There are 12 crystals that contain fluorine to choose from. The target is a volume per atom of 12.42 Å³, with a tolerance of 0.40 Å³. The candidates are calculated one after another with SevenNet-l3i5 in SevenNet. The following table gives the mean atomic mass of each candidate, which is already known.

| candidate | structure | mean atomic mass (u) |
|---|---|---|
| CsPbF3 | cubic perovskite | 79 |
| BaHF | half-Heusler | 52 |
| RbBrF6 | R-3 | 35 |
| La2YH6F3 | R-3m | 36 |
| Tl3BiF6 | Fm-3m | 94 |
| Cs2NaBiF6 | Fm-3m | 61 |
| BePdF6 | R-3 | 29 |
| Cd2HgF6 | P-3m1 | 60 |
| Mg3CdF8 | P2/m | 28 |
| BaZnBO3F | P-6 | 40 |
| HfTaF6 | Fm-3m | 59 |
| TlSnF3 | cubic perovskite | 76 |

We use a trend to guide the search. For crystals that contain fluorine, earlier results link a higher mean atomic mass to a larger volume per atom in most cases. The search begins with CsPbF3. Its volume per atom is 23.53 Å³. The last result is above the target. So I looked for a lower mean atomic mass. Mg3CdF8 has a mean atomic mass of 28 u and gives 12.51 Å³. The result lies within the tolerance. This crystal is the answer, found after two runs.